**The lattice parameter c of MgCdTeS (P3m1) as a function of share of Te replaced by Se**

For MgCdTeS (P3m1) I wanted the share of Te replaced by Se at which the lattice parameter c reaches 6.824 Å, within 0.020 Å. I searched for it with PBE calculations in VASP. The settings are limited to 0, 33.3, 66.7 and 100 %, so any run has to use one of them.

The search began at 0 %, with a result of 7.134 Å.

Starting from the extreme setting gave a result above the target, so there was only one direction left to go. I moved to 66.7 %, and the result was 6.924 Å.

A linear estimate from the last two runs points to about 98 %. I used 100 %, the closest available setting, and it gave 6.832 Å.

Since this lies within the tolerance, no further runs were needed. The search took three runs in total.